The task is to find, among 10 crystals of space group Pm, a crystal with a density of 9.33 g/cm³ within 0.20 g/cm³. We use PBEsol in CP2K 2026.2 and treat the candidates one by one.

Each candidate comes with a known mean atomic mass, listed here.

```
candidate   mean atomic mass (u)
Co2NiPtGe4                    83
ScGa2BP4                      40
CoPt3Si3Ge                   100
Ge2SnN4                       46
ZrCrO5                        32
ZrMoO5                        38
Co3PtGe4                      83
Lu3YO6                        71
ZrWO5                         51
Zr2SiN4                       38
```

Earlier calculations on crystals of space group Pm reveal a trend: the crystals with a higher mean atomic mass mostly show a higher density as well. The search follows this trend.

For ScGa2BP4, our first candidate, the calculation yields 3.47 g/cm³.

The value lies below the target. We therefore choose Co2NiPtGe4, with a higher mean atomic mass of 83 u, and obtain 9.79 g/cm³.

We are above the target and move to Lu3YO6, whose mean atomic mass of 71 u is lower. This gives 9.27 g/cm³.

The crystal therefore satisfies the condition, and the search stops here.